## Tuning the volume per atom of MgO (rock salt) by share of Mg replaced by Cu

To find out which share of Mg replaced by Cu brought the volume per atom of MgO (rock salt) to 9.569 Å³ (within 0.008 Å³), I did a series of calculations in MACE 0.3.16 with MACE-MPA-0. The set of settings open to calculation was 0, 25, 50, 75 and 100 %, and nothing else.

The starting point was 75 %, and the run there gave 9.511 Å³. This was too low. With only one result I could not tell which way to move, so the second run was at 100 %, giving 9.440 Å³. The last two runs, joined by a straight line, pointed to about 55 %. The closest setting I could use was 50 %, and it gave 9.570 Å³. The result was within the tolerance, which ended the search after three runs.